At which biaxial strain in the (001) plane does the band gap of Si2CN4 (Aea2) come to 3.760 eV, to within 0.010 eV? Calculations with GFN1-xTB in tblite 0.8.0 are used to answer this. Calculations are available only at the following settings: -1, 0, +1 and +2 %.

The first run, at 0 %, gives 3.825 eV.

This is above the target. Since a single run does not show which direction to take, a second run is made at +2 %. It gives 3.692 eV.

From the last two runs, a linear estimate puts the target at about +1.0 %. Of the settings available, +1 % lies closest, and there the result is 3.766 eV.

The result is within the tolerance, so no further run is needed. In total, three runs were made.